Search over 13 crystals that contain germanium. Target band gap: 1.575 eV within 0.080 eV. Each candidate is a separate LDA calculation in GPAW 26.7.0.

For each candidate, the mean nearest-neighbour distance is already known from earlier calculations. The values are:

| candidate | structure | mean nearest-neighbour distance (Å) |
|---|---|---|
| ZnGeN2 | Pna2_1 | 1.89 |
| Si5Ge3 | Amm2 | 2.36 |
| GeSn2PbSe2S2 | P4/mmm | 2.78 |
| Si7GeC8 | F-43m | 1.88 |
| ZrGeO4 | Cmmm | 1.93 |
| SiGe2 | Pmn2_1 | 2.39 |
| Hf2Ge2SeS | P4mm | 2.65 |
| YTaSiGeO8 | I-4 | 1.78 |
| ZnCu2Ge | Heusler | 2.55 |
| Ni3PtGe4 | Pmc2_1 | 2.34 |
| Hf2SiGeO8 | C2/m | 1.86 |
| Si5Ge3Sn4 | Cm | 2.43 |
| Zn3GeTe | Pmmm | 2.50 |

Earlier results for crystals that contain germanium show a trend. Those with a larger mean nearest-neighbour distance mostly have a smaller band gap. This guides the choice of the next candidate.

Starting candidate: SiGe2, with 0.375 eV. That is too low. Next comes a crystal with a smaller mean nearest-neighbour distance: ZrGeO4, at 1.93 Å. It gives 1.421 eV. A straight line through the last two results puts the target at a mean nearest-neighbour distance of about 1.86 Å. Hf2SiGeO8 comes nearest among those left, at 1.86 Å. It gives 1.585 eV. This is the crystal the search was for. The search ends.